At which biaxial strain in the (0001) plane does Ti (hcp) have a basal-plane product of resistivity and mean free path of 13.2 ×10⁻¹⁶ Ω m², within 0.1 ×10⁻¹⁶ Ω m²? Calculations with LDA in VASP provide the answer. These calculations start from structures relaxed with PBEsol, not with the method used for the properties themselves. Runs exist for -3.6, -2.4, -1.2 and 0 % and for no other settings, so the question has to be answered on this grid.

We start at 0 % and obtain 12.3 ×10⁻¹⁶ Ω m². Since the first run, made at the end of the range, gave a value that was too low, every setting that could raise it lies on the same side. We take −1.2 % next and find 12.9 ×10⁻¹⁶ Ω m². The change was in the right direction, yet too small. Going further, to −2.4 %, gives 13.3 ×10⁻¹⁶ Ω m². Since this lies within the tolerance, no further runs are needed. In total the search took three runs.